Calculations with MACE-MPA-0 in MACE were used to determine the biaxial strain in the (001) plane at which the in-plane stress of ZrSnPb2O6 (Amm2) reaches 3.837 GPa, within 0.300 GPa. No settings other than -2, -1, +1 and +2 % were considered in the calculations.

A first run is made at -2 %. It gives -2.977 GPa. The next run used +1 %, which gave 2.017 GPa. This setting was chosen on the side indicated by physics, since more stretching needs more tensile stress and the preceding value was too low. The target is estimated at about +2.1 % by a straight line through the two latest runs. The nearest setting that can be used is +2 %, and it gives 3.992 GPa. The deviation from the target is within the tolerance. The search was therefore closed.

All runs described above are listed in the table below, in the order in which they were carried out.

```
strain (%)  in-plane stress (GPa)
-2                         -2.977
1                           2.017
2                           3.992
```